In this search, the setting that changes is the pressure, and the goal is a volume per atom of 14.097 Å³ for NaYZr2O6 (Amm2), within 0.030 Å³. All runs use PBE in the unnamed code. The calculations can only be carried out at a fixed set of settings, namely 0, 1.5, 3 and 6 GPa.

The first run, at 6 GPa, gives 13.637 Å³. The value so far is too low. Since pressure lowers the volume per atom, the next setting to try is 3 GPa, on the side this points to. It gives 13.930 Å³. Drawing a straight line through the two most recent results points to about 1.3 GPa. We take the closest setting, 1.5 GPa, and get 14.090 Å³. The value now falls within the accepted range around the target, so the search is complete after three runs.